# Tuning the volume per atom of Ta (bcc) by adjusting the biaxial strain in the (110) plane

This search looks for the biaxial strain in the (110) plane that brings the volume per atom of Ta (bcc) to 18.4 Å³, with a tolerance of 0.1 Å³, using optB88-vdW calculations run in CP2K 2026.2. The calculations are restricted to the following settings: 0, +1.5, +3 and +4.5 %.

A first calculation at +4.5 % gives a value of 18.8 Å³.

Because stretching a crystal usually gives it more volume, a result that is too high tells us which side of the range to try next. We therefore choose +1.5 % and obtain 18.4 Å³. Since this matches the target of 18.4 Å³ within the tolerance, no further runs are needed.